### Setting the volume per atom of ScIn3Fe2S8 (R-3m) by varying the biaxial strain in the (0001) plane

Which biaxial strain in the (0001) plane gives ScIn3Fe2S8 (R-3m) a volume per atom of 21.48 Å³, within 0.03 Å³? We address this with PBE calculations in VASP. Calculations are available only at -0.75, 0, +0.75 and +1.5 %.

We start at +0.75 %. This gives 21.64 Å³.

The result to date is too high. The next step follows from the fact that stretching a crystal usually gives it more volume. Setting 0 % gives 21.46 Å³.

It matches 21.48 Å³ within the tolerance. The search ends after two runs.